At which biaxial strain in the (001) plane does the mean nearest-neighbour distance of InCuSe2 (P-4m2) reach 2.461 Å? We allow a tolerance of 0.001 Å and find the answer with WC calculations in GPAW. Only the following settings are open to us for calculations: -2, -1, 0, +1 and +2 %. Any answer must come from one of these.

The first run, at 0 %, gives 2.455 Å. At this point the result is too low. Here a basic fact helps us: stretching a crystal usually moves its atoms apart. Following it, we choose +2 % for the next run and obtain 2.467 Å. A straight line through the last two runs reaches the target at about +1.0 %. The nearest setting available is +1 %, and it gives 2.461 Å. This is within the tolerance, so we stop. In total the search needed three runs.